To find which of 9 crystals of three elements reaches a mean nearest-neighbour distance of 2.176 Å within 0.040 Å, the candidates are calculated in turn with PET-OMAD-S in UPET 0.3.1.

For all candidates, the mean atomic mass is available before the search begins. The values are as follows.

\begin{tabular}{lrr}
\hline
candidate & structure & mean atomic mass (u) \\
\hline
Mg6HgTe7 & R3m & 88.54 \\
ZrHf3O8 & P-42m & 62.89 \\
Si3Pb3N8 & P-6 & 58.42 \\
Na3W4O12 & Im-3m & 52.44 \\
Zn3CdTe4 & Pm-3m & 102.37 \\
ZrSn3C4 & P-43m & 61.92 \\
WMoN2 & P-3m1 & 76.95 \\
Ge7SnSb4 & P2 & 92.85 \\
VGaO4 & I-4m2 & 30.78 \\
\hline
\end{tabular}

Earlier results for crystals of three elements show that those with a higher mean atomic mass mostly have a larger mean nearest-neighbour distance. The next candidate is chosen with this in mind.

The first candidate is Ge7SnSb4, with a calculated mean nearest-neighbour distance of 2.758 Å. Because the value is too high, the search turns to ZrSn3C4, which has a lower mean atomic mass (61.92 u). The calculation gives 2.182 Å. The search is complete after two runs, because this crystal matches the target within the tolerance.